Of 9 crystals of space group C2/m that contain oxygen, the one whose minimum direct gap equals 5.2 eV to within 0.1 eV is to be identified. Calculations are done singly, with PBE0 using the unnamed plane-wave code. The geometries were not relaxed in these calculations but taken from an earlier relaxation with PBE.

As a guide, the mean atomic mass of each candidate is tabulated below.

| candidate | mean atomic mass (u) |
|---|---|
| TiZn2SnO6 | 39.33 |
| V2Cd2O7 | 39.88 |
| HfTiZn2O6 | 45.31 |
| MgGeO3 | 28.99 |
| MgSnO3 | 38.20 |
| ZnCd3O4 | 58.33 |
| MgSiO3 | 20.08 |
| ZrTiZn2O6 | 36.58 |
| Al2O3 | 20.39 |

For crystals of space group C2/m that contain oxygen, previous results indicate that the minimum direct gap is mostly smaller when the mean atomic mass is higher. This is used to order the candidates.

The search began with TiZn2SnO6. Its minimum direct gap came out as 4.6 eV. As the value is too low, the search moved to a lower mean atomic mass, choosing ZrTiZn2O6 (36.58 u). The calculation gave 4.9 eV. The result falls short of the target. The next candidate is therefore MgGeO3, whose mean atomic mass is lower at 28.99 u. Its result was 5.2 eV. This identifies the crystal in question, and no further candidates were examined.